Search for the strain along [100] under uniaxial stress that gives NiCu (P4/mmm) a target volume per atom

At which strain along [100] under uniaxial stress does NiCu (P4/mmm) have a volume per atom of 10.813 Å³? A deviation of up to 0.005 Å³ is accepted. The search uses PBEsol calculations run in the unnamed code. Only the settings 0, +1, +2 and +3 % are available for runs.

The first run is made at 0 %. It gives 10.776 Å³.

The last result was too low. It follows from physics that stretching a crystal usually gives it more volume. The search accordingly proceeds to +2 %. The run gives 10.841 Å³.

The last two results define a straight line. It meets the target near +1.1 %. The next run is at +1 %, the nearest available setting, and gives 10.811 Å³.

The condition is fulfilled. No further runs are needed.